We seek the strain along [100] under uniaxial stress at which SrO2 (I4/mmm) has a density of 4.840 g/cm³, to within 0.004 g/cm³. The answer comes from PBEsol calculations run in the unnamed code. The accessible settings are limited to -2, -1, 0, +1 and +2 %.

The first setting tried is 0 %. It gives 4.863 g/cm³. So far the value is too high. The relevant fact is that stretching a crystal usually lowers its density. Accordingly, +2 % is tried next. Its result is 4.821 g/cm³. Fitting a straight line through the last two runs suggests about +1.1 %. At +1 %, the nearest available setting, the value is 4.842 g/cm³. This lies within the tolerance of the target, and the search ends.